The change in volume per atom of indium-doped crystals that contain nitrogen and the search for a target value

The aim is to find, among 14 indium-doped crystals that contain nitrogen, a crystal whose change in volume per atom is 2.54 % within 0.10 %. Each candidate is calculated in turn with r2SCAN in VASP 6.6.1. Earlier calculations give the distance to the site's neighbours of each candidate, as listed below.

```
candidate    crystal structure                      defect  mean distance to neighbours (Å)
Hf3Si3N8                    C2  In-doped, cell of 28 atoms                             2.21
Zn3Si2GeN6                P31m  In-doped, cell of 36 atoms                             2.14
GaAl3N4                 Pmc2_1  In-doped, cell of 32 atoms                             2.10
MgMoN2                P6_3/mmc  In-doped, cell of 32 atoms                             2.22
Si2Ge3SnN8                  Pm  In-doped, cell of 28 atoms                             2.03
MgGa2SiN4                I-42m  In-doped, cell of 40 atoms                             2.12
Si5SnN8                     Pm  In-doped, cell of 28 atoms                             2.06
Al2Ga4As3N3               P3m1  In-doped, cell of 36 atoms                             2.29
SiGe4SnN8                  I-4  In-doped, cell of 28 atoms                             2.10
CuBC4N4                  P-43m  In-doped, cell of 40 atoms                             2.07
MgGeN2                  Pna2_1  In-doped, cell of 32 atoms                             2.11
TiMoN2                     P-6  In-doped, cell of 36 atoms                             2.23
Ge2SiN4                 spinel  In-doped, cell of 28 atoms                             2.15
SiGe5N8                    I-4  In-doped, cell of 28 atoms                             2.09
```

Earlier results for indium-doped crystals that contain nitrogen show that those with a larger distance to the site's neighbours mostly have a smaller change in volume per atom, and this guides the choice. The first candidate is In-doped SiGe5N8, and its change in volume per atom comes out as 3.42 %. That lies above the target. Choosing a larger distance to the site's neighbours leads to In-doped Ge2SiN4, at 2.15 Å, which gives 3.14 %. Linear estimate from the last two results: a distance to the site's neighbours of about 2.28 Å. The closest remaining candidate is In-doped Al2Ga4As3N3, at 2.29 Å, giving 1.29 %. A linear estimate puts the target near a distance to the site's neighbours of 2.20 Å, so In-doped Hf3Si3N8, the nearest remaining at 2.21 Å, comes next. The result is 4.53 %. A straight line through the last two results puts the target at a distance to the site's neighbours of about 2.26 Å. Of those left, In-doped TiMoN2 comes nearest (2.23 Å), and it gives 1.84 %. The last two results, joined by a straight line, suggest a distance to the site's neighbours of about 2.22 Å. Among the remaining crystals, In-doped MgMoN2 at 2.22 Å is closest. It gives 2.57 %. Its result matches the target of 2.54 % within the tolerance, and the search stops after six runs.